Which of 10 crystals of space group C2/m has a band gap of 2.773 eV, within 0.100 eV? The band gap is calculated for one candidate at a time, with vdW-DF-cx in SIESTA 5.4.2. The crystal structures had been relaxed with PBEsol before these calculations.

The table lists the candidates with their known mean atomic mass.

\begin{tabular}{lr}
\hline
candidate & mean atomic mass (u) \\
\hline
CoRh & 81 \\
TaV2MoC4 & 53 \\
FeRu & 78 \\
ScInN2 & 47 \\
Cs3Cu8Se6 & 81 \\
AlIn3Cu4O8 & 47 \\
Na2GaCoO4 & 30 \\
SiGeO4 & 27 \\
BiAs & 142 \\
Y2Ge2O7 & 40 \\
\hline
\end{tabular}

For crystals of space group C2/m, earlier results link a higher mean atomic mass with a smaller band gap in most cases. The choice of the next candidate followed this rule.

Cs3Cu8Se6 is calculated first. Its band gap comes out as 0.000 eV.

The result is below the target. So the next candidate has a lower mean atomic mass: SiGeO4, at 27 u. It gives 2.781 eV.

The crystal meets the condition. The search took two runs.